Calculations with PBEsol in VASP were used to find the biaxial strain in the (010) plane at which Mg2ZnO3 (Immm) has a minimum optical phonon frequency of 186 cm⁻¹, within 1 cm⁻¹. Runs can only be carried out at the following settings: -2.4, -1.6, -0.8 and 0 %.

The search was started at 0 %, where 159 cm⁻¹ was obtained.

Since the first run already used an extreme setting and its value came out too low, the search could only continue in one direction. The next run was made at -1.6 %, which gave 175 cm⁻¹.

A straight line through the last two results gives about -2.70 % for the target. The nearest available setting is -2.4 %, which gave 186 cm⁻¹.

The tolerance is met by this value, so the search was concluded.